Using SevenNet at the SevenNet-l3i5 level, I search for the pressure that brings the density of LaNi3Pb2 (P6/mmm) to 10.57 g/cm³, with a tolerance of 0.03 g/cm³. The settings available to me were 0, 1.5, 3 and 4.5 GPa, and I have no results in between.

I start at 0 GPa and obtain 10.23 g/cm³.
At this point my result was too low. It is known that pressure raises the density, so the next setting I chose was 3 GPa, and it yielded 10.58 g/cm³.
This is close enough to 10.57 g/cm³ to meet the tolerance, and I stopped there.